The band gap of CdPbTeSe (P3m1) as a function of thickness of a film with (11-20) faces

This exercise finds the thickness of a film with (11-20) faces giving CdPbTeSe (P3m1) a band gap of 1.136 eV, within 0.040 eV. All runs are optB88-vdW calculations in Quantum ESPRESSO. Structure relaxation was done separately, with PBEsol, before these runs. Only the settings 4.6, 6.9, 9.2 and 11.6 Å are available for runs.

A first run at 4.6 Å returns 1.942 eV.

The first result, taken at an end of the range, was too high. This leaves only one direction open. Running with 6.9 Å gives 1.565 eV.

Still on the same side of the target, we go on to 11.6 Å. This gives 1.160 eV.

The value is close enough to the target, so the search ends after three runs.